Selecting among crystals of space group R-3m by maximum zone-centre phonon frequency without LO shift

The search looks among 16 crystals of space group R-3m for one with a maximum zone-centre phonon frequency without LO shift of 707 cm⁻¹, within 20 cm⁻¹. Candidates are calculated one by one with PET-OMat-S in UPET 0.3.1. The table lists the mean nearest-neighbour distance of each candidate from earlier calculations.

```
candidate    mean nearest-neighbour distance (Å)
Mg4SnSe3S2                                  2.73
Ta6V7                                       2.63
Cs2ZrFe3F12                                 2.16
CuAg2O2                                     2.22
LaMg2Pt9                                    2.75
K4CuP2                                      2.84
Mn2InNi4Sb                                  2.59
Be2GaCo4Ge                                  2.36
Hf3TaC4                                     2.29
Y4InN5                                      2.43
Si5PbN8                                     1.87
TiNbAl2Ru4                                  2.64
Ta7Ni6                                      2.57
Zr4TiN5                                     2.26
CoPtO2                                      1.94
Al3Co                                       2.54
```

Earlier data on crystals of space group R-3m show that the maximum zone-centre phonon frequency without LO shift is mostly lower where the mean nearest-neighbour distance is larger. This holds for crystals of space group R-3m and directs the search.

1. For Y4InN5, the first candidate, the maximum zone-centre phonon frequency without LO shift comes out as 551 cm⁻¹.
2. The result falls short of the target. Cs2ZrFe3F12, whose mean nearest-neighbour distance is smaller at 2.16 Å, follows and gives 567 cm⁻¹.
3. Since the value is below the target, CoPtO2 is chosen for its smaller mean nearest-neighbour distance of 1.94 Å. Its result is 696 cm⁻¹.

This crystal satisfies the target, and no further candidates are needed.